Searching among crystals of two elements for a given shear modulus

Among 8 crystals of two elements, which reaches a shear modulus of 107 GPa to within 5 GPa? GPAW calculations with PBEsol, one candidate at a time, will tell. Earlier calculations give the following volumes per atom for the candidates.

| candidate | volume per atom (Å³) |
|---|---|
| GeS (R3m) | 19.2 |
| Ca2Sn (antifluorite) | 34.8 |
| NbCo3 (Cu3Au type) | 11.6 |
| LaPd3 (Cu3Au type) | 18.0 |
| TaS (I4_1md) | 15.0 |
| Li3Sb (P6_3/mmc) | 19.4 |
| Cd2Pt (antifluorite) | 21.0 |
| ZrIr3 (Cu3Au type) | 15.2 |

Among crystals of two elements, a larger volume per atom has mostly gone with a lower shear modulus in earlier results, and the search uses this.

1. The calculation for GeS, the first candidate, yields 41 GPa.
2. Below the target. Next is NbCo3, whose volume per atom is smaller at 11.6 Å³, with a result of 148 GPa.
3. The linear estimate is a volume per atom of about 14.5 Å³. Of the remaining candidates, TaS comes closest with 15.0 Å³, and it gives 104 GPa.

This is the crystal that was looked for. Total: three runs.